The aim is to determine the strain along [001] under uniaxial stress for which Al2InN3 (Cmc2_1) attains a minimum direct gap of 1.541 eV, within a tolerance of 0.007 eV. The calculations are carried out in VASP with PBEsol. Calculations are available only at the following settings: -1.5, -0.75, 0, +0.75 and +1.5 %.

Starting at +0.75 %, the value obtained is 1.469 eV.
As the result falls short of the target and the direction of change is not yet known, a further run follows at −0.75 %, giving 1.537 eV.
The result is within the tolerance, so no further run is needed. In total, two runs were made.